Screening of crystals with the Heusler structure that contain tungsten for a specified lattice parameter a

To find which of 14 crystals with the Heusler structure that contain tungsten reaches a lattice parameter a of 6.404 Å to within 0.020 Å, candidates were calculated in turn using r2SCAN as implemented in the unnamed code.

Each candidate's mean atomic mass, which is known in advance, appears in the following table.

```
candidate	mean atomic mass (u)
AlNi2W	82
TaW2Mo	161
V2FeW	85
TaNb2W	138
TaWMo2	139
IrWGe2	130
TaNbW2	160
TiTa2W	148
AlRu2W	103
Ta2WMo	160
Ta2RuW	162
Ta2IrW	184
RuWGe2	108
TaCu2W	123
```

Among crystals with the Heusler structure that contain tungsten, a higher mean atomic mass has in earlier results mostly gone with a larger lattice parameter a, which served as a guide in choosing the next candidate. The search begins with IrWGe2, which gives 6.155 Å. Since the value falls short of the target, the next candidate is Ta2RuW, whose mean atomic mass is higher at 162 u. Its result is 6.379 Å. This is too low, so a crystal with a higher mean atomic mass is taken next: Ta2IrW, with a mean atomic mass of 184 u. It gives 6.399 Å. Its result meets the target of 6.404 Å within the tolerance, which identifies it as the crystal sought.